Here we search for the strain along a shortest lattice vector under uniaxial stress that gives GeSnTeSe (single layer) a band gap of 0.761 eV, to within 0.010 eV. The calculations are done with rev-vdW-DF2, using VASP. To answer this, we work with a short list of settings: 0, +1, +2 and +3 %. No other settings can be used for the runs.

To start, we run the calculation at +2 %. It gives 0.647 eV.
We are too low so far. A single run does not show which way to go, so a second run at 0 % is needed. It gives 0.522 eV.
A straight line through the last two runs reaches the target at about +3.8 %. The nearest setting available is +3 %, and it gives 0.756 eV.
We have reached 0.761 eV within the tolerance, and the search ends here.